This search aimed to find, among 11 crystals of space group Pnma, one whose mean nearest-neighbour distance came within 0.0500 Å of 2.7746 Å. Each candidate was calculated in turn with PBEsol using VASP. For all candidates, the mean atomic mass had already been established. It is listed below.

```
candidate  mean atomic mass (u)
Cs2Se                     114.9
PtGe                      133.9
Co2Si                      48.7
RuGe                       86.8
NdGaO3                     52.4
Li3NbO4                    22.2
FeSO4                      25.3
ScBiO3                     60.4
SrCO3                      29.5
NbVO5                      32.0
MnRhSi                     62.0
```

The choice was guided by earlier results for crystals of space group Pnma, in which a higher mean atomic mass mostly went with a larger mean nearest-neighbour distance.

1. The search began with FeSO4, which gave 1.5681 Å.
2. Since the result was too low, the next candidate was chosen with a higher mean atomic mass. This was Cs2Se (114.9 u), which gave 3.5141 Å.
3. A straight line through the last two results gave about 80.9 u for the mean atomic mass at the target. The candidate left closest to this was RuGe, at 86.8 u, and it gave 2.4852 Å.

No candidate was found to meet the requirement. From the computed values and the search rule, the mean atomic mass of the wanted crystal was expected to lie between 86.8 u and 114.9 u. None of the candidates not yet calculated fell there. The best result remained 2.4852 Å, obtained for RuGe, after three runs in total.